Goal: find among 11 films with (100) faces a crystal whose minimum direct gap is 0.77 eV, within 0.10 eV. Each candidate was calculated separately with r2SCAN in the unnamed code.

Earlier calculations had given the mean nearest-neighbour distance for every candidate, as shown in the following table.

| candidate | crystal structure | film | mean nearest-neighbour distance (Å) |
|---|---|---|---|
| KLaHf2O6(100) | I-42m | 5.7 Å | 2.097 |
| Sr2TiSnO6(100) | I4/m | 11.3 Å | 2.047 |
| SrBiClO2(100) | Cmcm | 8.5 Å | 2.390 |
| GaInAg2Se4(100) | I-4 | 6.0 Å | 2.431 |
| ZrHfO4(100) | P2_1 | 5.1 Å | 1.999 |
| ZnP2(100) | Pna2_1 | 9.2 Å | 2.226 |
| Cu2SiS3(100) | Cmc2_1 | 10.8 Å | 2.158 |
| Ag2S3(100) | Fdd2 | 6.0 Å | 2.220 |
| Cu2GeSe2S(100) | Cmc2_1 | 11.5 Å | 2.278 |
| ThAgPO(100) | P4/nmm | 7.9 Å | 2.412 |
| CdHg2Se2S(100) | Cmc2_1 | 19.2 Å | 2.585 |

Among films with (100) faces, a larger mean nearest-neighbour distance had mostly gone with a smaller minimum direct gap in earlier results, and we chose candidates accordingly.

1. The first candidate was Cu2SiS3(100), and its minimum direct gap came out as 2.12 eV.
2. The value was above the target. We moved to a larger mean nearest-neighbour distance and took SrBiClO2(100) (2.390 Å), which gave 2.05 eV.
3. Since the result was too high, we chose GaInAg2Se4(100), with a larger mean nearest-neighbour distance (2.431 Å). Its result was 1.08 eV.
4. Too high. The next candidate, CdHg2Se2S(100), had a larger mean nearest-neighbour distance of 2.585 Å and came out at 0.76 eV.

So this was the crystal in question, found after four runs.